**Which of the films that contain chlorine has the wanted electron affinity**

Which of 13 films that contain chlorine has an electron affinity of 2.083 eV, within 0.100 eV? We calculate the electron affinity one candidate at a time with LDA in GPAW. The relaxed structures come from PBEsol. We already have the band gap of every candidate from earlier calculations. The table shows them.

```json
[
  {"candidate": "Na2HCl(11-20)", "crystal structure": "–", "film": "7 Å, Cl at the surface", "band gap (eV)": 3.21},
  {"candidate": "CaCl2(001)", "crystal structure": "–", "film": "10 Å, Ca at the surface", "band gap (eV)": 4.86},
  {"candidate": "CdBiS2Cl(001)", "crystal structure": "Pnma", "film": "18.8 Å", "band gap (eV)": 0.89},
  {"candidate": "Ba2Ca3Cl10(001)", "crystal structure": "–", "film": "10 Å, Ba at the surface", "band gap (eV)": 4.07},
  {"candidate": "RbCl(001)", "crystal structure": "rock salt", "film": "16.4 Å", "band gap (eV)": 4.57},
  {"candidate": "K3Se2Cl3O7(010)", "crystal structure": "–", "film": "8 Å, Se at the surface", "band gap (eV)": 2.32},
  {"candidate": "AgCl(001)", "crystal structure": "rock salt", "film": "5.4 Å", "band gap (eV)": 1.13},
  {"candidate": "Na4H2BrCl(11-20)", "crystal structure": "–", "film": "7 Å, Br at the surface", "band gap (eV)": 3.18},
  {"candidate": "CsTlICl(110)", "crystal structure": "P4mm", "film": "17.1 Å", "band gap (eV)": 2.54},
  {"candidate": "Mg2BrCl3(11-20)", "crystal structure": "P-6m2", "film": "4.3 Å", "band gap (eV)": 3.30},
  {"candidate": "Na4H2ClF(11-20)", "crystal structure": "–", "film": "7 Å, F at the surface", "band gap (eV)": 2.85},
  {"candidate": "K3S2Cl3O7(010)", "crystal structure": "–", "film": "8 Å, S at the surface", "band gap (eV)": 3.31},
  {"candidate": "ZnCl2(100)", "crystal structure": "Pna2_1", "film": "12.8 Å", "band gap (eV)": 3.04}
]
```

For films that contain chlorine, those with a larger band gap mostly have a smaller electron affinity. We use this to choose the next candidate.

We calculate CdBiS2Cl(001) first and get 4.383 eV. This is too high, so we pick a crystal with a larger band gap: ZnCl2(100), at 3.04 eV. It gives 4.288 eV. Too high. Next is CaCl2(001), whose band gap is larger, at 4.86 eV. The result is 2.105 eV. This is the crystal we wanted. We stop here.